Goal: find among 11 crystals of four elements a crystal whose formation energy is -0.48 eV/atom, within 0.10 eV/atom. Each candidate was calculated separately with PBE in GPAW. From earlier calculations we had the following values of mean nearest-neighbour distance for the candidates.

```
candidate,mean nearest-neighbour distance (Å)
Hf2TiTaO8 (P-4m2),2.032
BaSrHf2O6 (Fm-3m),2.266
Ba2HfPbO6 (P4/mmm),2.286
K2Na3Ag3Se4 (Cm),2.773
YVCoAg (Amm2),2.485
Ba2HfPbO6 (Fm-3m),2.284
BaCuSnTe4 (I-4),2.808
InFeAgPd (F-43m),2.791
ZrTiGe2O6 (Amm2),1.938
ZnInNiSn (P3m1),2.588
NaScTeS (R3m),2.781
```

Earlier results for crystals of four elements showed that those with a larger mean nearest-neighbour distance mostly have a higher formation energy. This guided the choice of candidates.

1. First calculated was Ba2HfPbO6 (P4/mmm), with a formation energy of -2.48 eV/atom.
2. Too low. The next candidate, K2Na3Ag3Se4, had a larger mean nearest-neighbour distance of 2.773 Å and came out at -0.75 eV/atom.
3. This was too low, so a crystal with a larger mean nearest-neighbour distance came next: BaCuSnTe4, whose mean nearest-neighbour distance is 2.808 Å. It gave -0.50 eV/atom.

So this was the crystal in question, found after three runs.